The task is to find which of 12 oxygen-doped crystals has a change in volume per atom of 0.5 %, give or take 0.1 %. Each candidate is calculated in turn with PBEsol, using Quantum ESPRESSO.

The starting point is the distance to the site's neighbours of each candidate, which earlier calculations have already supplied:

| candidate | crystal structure | defect | mean distance to neighbours (Å) |
|---|---|---|---|
| Nb2WCN2 | P3m1 | O-doped, cell of 24 atoms | 2.24 |
| Si2GeN4 | Cc | O-doped, cell of 28 atoms | 1.86 |
| LiCl | Immm | O-doped, +1.6% biaxial strain in the (110) plane, cell of 32 atoms | 2.32 |
| ZrN | rock salt | O-doped, cell of 54 atoms | 2.34 |
| Sc3InN4 | R-3m | O-doped, cell of 32 atoms | 2.31 |
| GaInN2 | P3m1 | O-doped, +1% biaxial strain in the (0001) plane, cell of 36 atoms | 2.13 |
| BaCd2P2 | P-3m1 | O-doped, cell of 30 atoms | 2.68 |
| GaAlN2 | P-4m2 | O-doped, cell of 32 atoms | 1.99 |
| Zr2NbN3 | P-3m1 | O-doped, cell of 24 atoms | 2.33 |
| LaY2N3 | P-3m1 | O-doped, cell of 24 atoms | 2.53 |
| SrSnF4 | R-3m | O-doped, cell of 24 atoms | 2.35 |
| Zr5HfCN5 | P3m1 | O-doped, cell of 36 atoms | 2.35 |

Earlier results for oxygen-doped crystals show that those with a larger distance to the site's neighbours mostly have a smaller change in volume per atom. This trend guides the choice among the candidates. The calculation for O-doped Nb2WCN2, the first candidate, gives 0.1 %. Too low, so we move to a smaller distance to the site's neighbours. The choice is O-doped GaAlN2, whose distance to the site's neighbours is 1.99 Å, and its result is 0.9 %. Following a straight line through the latest pair of results gives a distance to the site's neighbours of about 2.12 Å. At 2.13 Å, O-doped GaInN2 is the closest candidate left, and it gives 0.5 %. The value now falls within the accepted range around the target, so this is the crystal the search was after.